### Screening silver-doped crystals by substitution energy

Which of 10 silver-doped crystals has a substitution energy of 2.45 eV, within 0.20 eV? The substitution energy is calculated one candidate at a time with PBEsol in VASP. Earlier calculations give the distance to the site's neighbours for each candidate. These values are listed below.

| candidate | crystal structure | defect | mean distance to neighbours (Å) |
|---|---|---|---|
| TaNbRu6 | P4/mmm | Ag-doped, cell of 32 atoms | 2.77 |
| Zr3Au | Pm-3n | Ag-doped, cell of 32 atoms | 3.06 |
| BaCu2As2 | I4/mmm | Ag-doped, cell of 25 atoms | 2.61 |
| MgScGaO4 | R3m | Ag-doped, cell of 28 atoms | 2.17 |
| InPd | CsCl type | Ag-doped, cell of 32 atoms | 2.87 |
| Ca2ZnP2 | I4/mmm | Ag-doped, cell of 25 atoms | 2.74 |
| Mg3Sb2 | P-3m1 | Ag-doped, cell of 30 atoms | 2.89 |
| MgZn3O4 | P3m1 | Ag-doped, cell of 32 atoms | 2.18 |
| LaOs4As12 | Im-3 | Ag-doped, cell of 34 atoms | 2.57 |
| CaMgNi4 | F-43m | Ag-doped, cell of 24 atoms | 2.89 |

Earlier data on silver-doped crystals show a trend. A larger distance to the site's neighbours mostly comes with a lower substitution energy.

First candidate: Ag-doped CaMgNi4. Result: 0.65 eV. The result falls short of the target. We move to Ag-doped LaOs4As12, with a smaller distance to the site's neighbours of 2.57 Å, and get 1.28 eV. The value is below the target, so we pick a smaller distance to the site's neighbours. Ag-doped MgZn3O4 has 2.18 Å and gives 6.43 eV. Result: none found. The search rule and the data collected place the distance to the site's neighbours of the wanted crystal between 2.18 Å and 2.57 Å. Every candidate not yet tried lies outside this range. The closest value was Ag-doped LaOs4As12's, at 1.28 eV.